For Ga5Sb3As2 (R3m), the question was which biaxial strain in the (0001) plane would bring the density to 5.390 g/cm³, within 0.010 g/cm³. Runs with r2SCAN in VASP were made to settle it. The available settings were -0.75, 0, +0.75 and +1.5 %, and no calculations were made between or beyond them.

A first run was made at 0 %. It gave 5.429 g/cm³. At this stage the value was too high. It is known that stretching a crystal usually lowers its density. The search therefore continued with +1.5 %, and the result was 5.305 g/cm³. The linear estimate from the last two runs was about +0.47 %. The closest setting available was +0.75 %, and it gave 5.366 g/cm³. The settings 0 % and +0.75 % were neighbours, and the target of 5.390 g/cm³ lay between their results. Neither result fell within the tolerance, so the search ended without a match. The closer of the two was +0.75 %, with 5.366 g/cm³. A straight line between the two results reached the target at about +0.46 %.